Which of 10 crystals of four elements has a longitudinal speed of sound of 5.04 km/s, within 0.10 km/s? The longitudinal speed of sound is calculated for one candidate at a time, with PET-OMat-S in UPET.

Earlier calculations give the volume per atom of each candidate. The table lists them.

```
candidate   structure  volume per atom (Å³)
CoNiPtRu         Pmm2                 12.75
NaTiNCl           R3m                 15.25
TlAgTeS            P1                 31.06
Mg2Zn2TeS3       P3m1                 23.97
HfCrCN            R3m                 10.62
B4SbAs2P        P-42m                 14.43
AlGa2Sb2P       I-4m2                 26.88
Sc2AlIn3N6       P2/m                 11.80
AlIn2AsP2       I-4m2                 25.31
CoNiPd2Pt2     P2_1/m                 14.04
```

Among crystals of four elements, earlier results link volume per atom and longitudinal speed of sound. A larger volume per atom mostly means a lower longitudinal speed of sound. We pick candidates on that basis. The first candidate is NaTiNCl. Its longitudinal speed of sound comes out as 6.01 km/s. Too high. Next is AlIn2AsP2, whose volume per atom is larger (25.31 Å³). The result is 4.96 km/s. This crystal fits. The search stops here.